The search covers 11 crystals that contain barium. Target: a mean nearest-neighbour distance of 2.18 Å, within 0.03 Å. Each run is one PBEsol calculation in GPAW 26.7.0 for one candidate. Each candidate has a known mean atomic mass, as follows:

```
candidate    structure  mean atomic mass (u)
Ba2ReWO6         Fm-3m                  74.1
BaCaPd2Si2        Pmm2                  74.4
Ba4Si5Ge3           C2                  75.6
Ba2NbSbTe6       P-3m1                 125.5
BaTe2S         P-42_1m                 106.1
BaSrHgBi2         P3m1                 168.7
BaGaAu4         P6/mmm                 165.8
BaAg5           P6/mmm                 112.8
BaGe3         P6_3/mmc                  88.8
Ba2TiSnO6        Fm-3m                  53.7
Ba3MgSn4O12       Pmm2                  55.2
```

We use a trend from earlier results. In crystals that contain barium, the mean nearest-neighbour distance is mostly larger when the mean atomic mass is higher.

We calculate Ba3MgSn4O12 first. It gives 2.14 Å. This is too low. So the next crystal should have a higher mean atomic mass. We take Ba2ReWO6, with mean atomic mass 74.1 u. It gives 2.16 Å. The result is within the tolerance of the target. We have found the crystal.